Matching a set minimum optical phonon frequency across crystals that contain gallium

The search covers 14 crystals that contain gallium. Its aim is a minimum optical phonon frequency of 94 cm⁻¹, within 3 cm⁻¹. Each step is one calculation with PET-MAD-S 1.6+D3(BJ) in UPET 0.3.1.

The table below lists one value per candidate. That value is the bulk modulus, taken from earlier calculations.

| candidate | structure | bulk modulus (GPa) |
|---|---|---|
| GaInAsP | Pmm2 | 66.8 |
| Ga5AsP4 | R3m | 77.8 |
| AlGa4Sb5 | R3m | 51.6 |
| Al4GaP5 | Imm2 | 82.3 |
| AlGa4P5 | R3m | 81.7 |
| GaP | wurtzite | 82.8 |
| Ga5Sb2P3 | R3m | 66.5 |
| GaInSe2 | P6_3mc | 30.3 |
| Al3Ga2As5 | R3m | 69.0 |
| AlGa3In3As7 | R3m | 61.7 |
| AlGaIn2Sb4 | Pmm2 | 46.9 |
| Ga3SbAsP | P3m1 | 63.9 |
| AlGa4N5 | R3m | 196.4 |
| Al2GaIn2Sb5 | Imm2 | 48.1 |

Among crystals that contain gallium, a higher bulk modulus mostly goes with a higher minimum optical phonon frequency. This rule comes from earlier results. It is used to pick the next candidate.

First, GaP is calculated. It gives 81 cm⁻¹.

The result falls short. Next comes AlGa4N5, with a higher bulk modulus of 196.4 GPa. The calculation gives 92 cm⁻¹.

This crystal meets the target of 94 cm⁻¹. The search ends here.